# Tuning the in-plane stress of InCuSe2 (I-42d) by biaxial strain in the (001) plane

Goal: the biaxial strain in the (001) plane at which the in-plane stress of InCuSe2 (I-42d) reaches −0.451 GPa, within 0.090 GPa. Calculations use PBEsol in the unnamed code. Calculations can be done for -1.5, -0.75, +0.75 and +1.5 % and for no other settings.

Run 1, at +0.75 %: 0.453 GPa. The value so far is too high. It is known that more stretching needs more tensile stress. So the next setting is −1.5 %. It gives −0.984 GPa. A straight line through the last two runs reaches the target at about −0.67 %. The nearest available setting is −0.75 %. It gives −0.478 GPa. This is close enough. The search is complete after three runs.